We search 8 films with (100) faces that contain sulfur for an ionisation energy of 6.47 eV, within 0.05 eV. One candidate is calculated at a time, with PBE0@PBE in GPAW 26.7.0. Before these calculations, all structures had been relaxed with r2SCAN.

Earlier calculations provide the band gap for all candidates, as listed here.

```
candidate      crystal structure    film  band gap (eV)
Pb2SeS(100)               Pmn2_1   8.6 Å          2.367
BPS4(100)                    I-4  10.6 Å          3.874
Ag3PS4(100)               Pmn2_1   7.5 Å          3.908
CaSO4(100)                  Cmcm  10.5 Å          8.239
Zn5SeS4(100)                Imm2   3.8 Å          4.630
CsCSN(100)                  Pnma   7.9 Å          5.761
PbSbS2Br(100)               C2/m  13.7 Å          2.386
Ga2SeS(100)               Pmn2_1   9.3 Å          2.522
```

The choice follows a trend seen in earlier results for films with (100) faces that contain sulfur. When the band gap is larger, the ionisation energy is mostly higher too.

1. Candidate 1 is Zn5SeS4(100), with a result of 7.25 eV.
2. The result is above the target. Next is BPS4(100), whose band gap is smaller, at 3.874 eV. It gives 6.50 eV.

This crystal meets the target of 6.47 eV. The search ends here.